We vary the share of Nb replaced by W for NbAsP (C2/m). The goal is a lattice parameter a of 9.114 Å, within 0.003 Å. The calculations use PBE in VASP 6.6.1. The runs are limited to 0, 8.33, 16.67 and 25 %.

The first setting tried is 0 %. It yields 9.127 Å.

The first run was made at an extreme setting. Its result was too high. That leaves only the settings on one side. The next choice is 16.67 %, which gives 9.101 Å.

Draw a straight line through the last two results. It meets the target near 8.3 %. The closest setting we can use is 8.33 %, which gives 9.115 Å.

9.115 Å at 8.33 % is within the tolerance. The search is complete after three runs.

The table below lists all runs described above, in the order in which they were made.

| share replaced (%) | a (Å) |
|---|---|
| 0 | 9.127 |
| 16.67 | 9.101 |
| 8.33 | 9.115 |